### Target mean nearest-neighbour distance: a search through crystals of three elements

Calculations with rev-vdW-DF2 in Quantum ESPRESSO were run on 9 crystals of three elements, one at a time, to find one whose mean nearest-neighbour distance reached 2.0615 Å within 0.0300 Å. The table gives the known mean atomic mass of every candidate.

| candidate | structure | mean atomic mass (u) |
|---|---|---|
| TaNbRu2 | P4/mmm | 119.0 |
| ZrPdTe4 | P-3m1 | 118.0 |
| LiBiO2 | P4mm | 62.0 |
| In2TeSe | P-3m1 | 109.1 |
| ScBN2 | P-3m1 | 20.9 |
| W2Se3S | Pm | 106.1 |
| SnTeSe | P3m1 | 108.4 |
| Sn2SeS | P2_1/m | 87.1 |
| InCuSi | I4mm | 68.8 |

Guide for the choice: in earlier results for crystals of three elements, those with a higher mean atomic mass mostly also had a larger mean nearest-neighbour distance.

Started with Sn2SeS, which gave 2.7038 Å.

Too high, so a crystal with a lower mean atomic mass was taken next: LiBiO2 (mean atomic mass 62.0 u). It gave 2.0583 Å.

The value fell within the tolerance, so the search ended with this crystal.